The runs below search for the pressure that gives PtTeSe (P3m1) a density of 9.90 g/cm³, allowing 0.02 g/cm³ either way. They were done with r2SCAN+rVV10 in VASP 6.6.1. Within this data set, results can only be looked up at 0, 0.5, 1, 1.5 and 2 GPa.

The first setting tried is 0 GPa, and the result is 9.78 g/cm³. The current value is too low, and pressure raises the density. The search therefore moves to 0.5 GPa, which gives 9.90 g/cm³. This is within the tolerance, and the search ends after two runs.